The aim is to establish the strain along [001] under uniaxial stress for which the minimum direct gap of TiSnS4 (I-4) lies within 0.01 eV of 1.24 eV. To this end, runs at several settings were made with LDA in the unnamed plane-wave code. It should be understood that results can be obtained solely at -3, -1.5, 0, +1.5 and +3 %.

The first run, at 0 %, gives 1.10 eV.

The value falls short of the target. One run alone does not indicate the direction of change, so a further run follows at −1.5 %, giving 1.17 eV.

According to a straight line through the last two points, the target lies at about −3.0 %. Of the available settings, −3 % is nearest. It yields 1.23 eV.

The deviation from the target is within the tolerance, and the search ends here.